## Screening crystals that contain aluminium by band gap

Among 11 crystals that contain aluminium, the aim is one with a band gap of 5.8 eV, within 0.1 eV. Candidates are calculated one after another with PBE+D3 in CP2K. For each candidate, the mean nearest-neighbour distance is known from previous calculations:

| candidate | mean nearest-neighbour distance (Å) |
|---|---|
| AlGa6InAs6P2 (Cm) | 2.442 |
| AlGa2As2P (I-4m2) | 2.429 |
| AlSb (zinc blende) | 2.684 |
| Al3Ga2Sb4As (Imm2) | 2.630 |
| AlGa2InO6 (Cm) | 1.897 |
| AlIn3SbAs3 (R3m) | 2.593 |
| AlTlAsP (P3m1) | 2.507 |
| AlGaIn2N4 (I-4) | 1.982 |
| Al4SbAs3 (Amm2) | 2.500 |
| AlInAsP (Pmm2) | 2.461 |
| AlPO4 (I-4) | 1.578 |

In earlier results for crystals that contain aluminium, the band gap was mostly smaller where the mean nearest-neighbour distance was larger. I took this as the guide for the search.

For Al4SbAs3, the first candidate, the result is 0.8 eV.

Since the value is too low, the next choice is AlPO4, whose mean nearest-neighbour distance is smaller at 1.578 Å. The result is 5.8 eV.

This is the crystal in question. The search is finished after two runs.